Finding the biaxial strain in the (001) plane that gives Co2Ni2Si3Ge (Pm) a target volume per atom

Calculations with PBE, done in VASP, are used to find the biaxial strain in the (001) plane at which the volume per atom of Co2Ni2Si3Ge (Pm) comes to 12.668 Å³, within a tolerance of 0.020 Å³. For reference, the available settings are 0, +0.8, +1.6 and +2.4 %, and no others.

The first run, at 0 %, gives 12.348 Å³. It is known that stretching a crystal usually gives it more volume. With the current value too low, the next setting to try is +1.6 %, which yields 12.557 Å³. The last two points define a straight line that meets the target at about +2.45 %. At +2.4 %, the closest available setting, the value is 12.662 Å³. This falls within the tolerance, so the search is complete.